**Determination of the strain along [100] under uniaxial stress at which Al4GaInN6 (Cm) attains a target volume per atom**

The strain along [100] under uniaxial stress at which the volume per atom of Al4GaInN6 (Cm) reaches 11.27 Å³, within 0.01 Å³, was sought by calculations at the PBEsol level with VASP. Runs are available at -2.25, -1.5, -0.75 and 0 % only.

At 0 %, a value of 11.39 Å³ was obtained in the first run. So far the result is too high. It is known that stretching a crystal usually gives it more volume. Accordingly, −0.75 % is chosen as the next setting, and 11.35 Å³ is obtained. A straight line through the last two runs reaches the target at about −2.25 %. The nearest available setting, −2.25 %, was used next and gave 11.27 Å³. With 11.27 Å³ at −2.25 %, the target of 11.27 Å³ is met. The search required three runs.

The following table lists every run in the sequence in which it was carried out.

```
strain (%)  volume per atom (Å³)
0                          11.39
−0.75                      11.35
−2.25                      11.27
```